### A wanted volume per atom among crystals that contain tellurium

Among 14 crystals that contain tellurium, the one with a volume per atom of 24.742 Å³, within 0.500 Å³, is sought. The volume per atom is calculated for one candidate at a time, with PBE in VASP.

The mean atomic mass is already known for each candidate. It is listed below.

```
candidate	mean atomic mass (u)
MgZn5Pb2Te8 (P3m1)	112
LiYTeO (P3m1)	60
IrTe2 (CdI2 type)	149
Mg4Te2SeS (R3m)	58
TeS3 (Im-3m)	56
LaTeO (Cmce)	94
Zn6TeSe5 (P3m1)	76
MgHgTeSe (R3m)	108
GePbTeS (Pmmn)	110
YAgTeO (P3m1)	85
Sn4Te2SeS (Pmm2)	105
CsCaYTe3 (Cmcm)	107
InAgTeS (I2_12_12_1)	96
Sr3Zr2Te3S4 (I4mm)	80
```

Among crystals that contain tellurium, a higher mean atomic mass has mostly been found together with a larger volume per atom. The choice of candidates is guided by this.

The first candidate is Sn4Te2SeS. Its volume per atom comes out as 29.885 Å³.

The result is too high. A lower mean atomic mass is therefore sought. Sr3Zr2Te3S4 is chosen (80 u), and it gives 30.956 Å³.

The rule of thumb fails for Sr3Zr2Te3S4. Its result lies further from the target. The mean atomic mass alone is not enough. The search proceeds. To bring the result down, we take a crystal with a lower mean atomic mass, namely TeS3 at 56 u. Its result is 21.044 Å³.

By a linear estimate, a mean atomic mass of about 65 u is needed. The closest remaining candidate is LiYTeO (60 u). The result is 21.530 Å³.

This is too low. So a crystal with a higher mean atomic mass is taken next: Zn6TeSe5, with 76 u. It gives 24.581 Å³.

The target of 24.742 Å³ is met by this crystal. The search stops here.